# Determination of the biaxial strain in the (001) plane at which In2SiGeO7 (Cm) reaches a target density

Objective: find the biaxial strain in the (001) plane at which the density of In2SiGeO7 (Cm) reaches 5.27 g/cm³ within 0.01 g/cm³. Each run is a PBEsol calculation in VASP. Runs are available only at the following settings: 0, +0.8, +1.6 and +2.4 %.

The initial calculation at 0 % yields 5.35 g/cm³. The current result is too high. It is known that stretching a crystal usually lowers its density. Accordingly, +0.8 % is chosen next. Result: 5.31 g/cm³. A straight line through the two most recent results crosses the target at approximately +1.60 %. Calculated at +1.6 %: 5.27 g/cm³. The tolerance is met. No further runs are made.